Among 9 crystals of space group C2/m, I want one whose band gap is 2.88 eV, within 0.20 eV. I run r2SCAN in the unnamed code, one candidate after another. I start from the mean nearest-neighbour distances calculated earlier for each candidate.

```json
[
  {"candidate": "Ni2Pt2W", "mean nearest-neighbour distance (Å)": 2.59},
  {"candidate": "KNbO3", "mean nearest-neighbour distance (Å)": 2.09},
  {"candidate": "Ta2WC3", "mean nearest-neighbour distance (Å)": 2.20},
  {"candidate": "TiWGe", "mean nearest-neighbour distance (Å)": 2.56},
  {"candidate": "Mg4ZrHfO8", "mean nearest-neighbour distance (Å)": 2.03},
  {"candidate": "Mg2As2O7", "mean nearest-neighbour distance (Å)": 1.75},
  {"candidate": "WMoSi4", "mean nearest-neighbour distance (Å)": 2.59},
  {"candidate": "Cs2NbW2SbO12", "mean nearest-neighbour distance (Å)": 2.06},
  {"candidate": "V2GeC", "mean nearest-neighbour distance (Å)": 2.16}
]
```

I rely on a trend seen in earlier results for crystals of space group C2/m: a larger mean nearest-neighbour distance usually means a smaller band gap.

Starting with V2GeC: 0.00 eV. That is below the target. Next is Mg4ZrHfO8, with a smaller mean nearest-neighbour distance of 2.03 Å. Result: 4.58 eV. A straight line through the last two results puts the target at a mean nearest-neighbour distance of about 2.08 Å. Of those left, KNbO3 comes nearest, at 2.09 Å. It gives 3.91 eV. I made three runs in total and found nothing. Judging by those results and the search rule, the wanted mean nearest-neighbour distance lies between 2.09 Å and 2.16 Å. I have no untried candidate there. The closest I got was 3.91 eV, for KNbO3.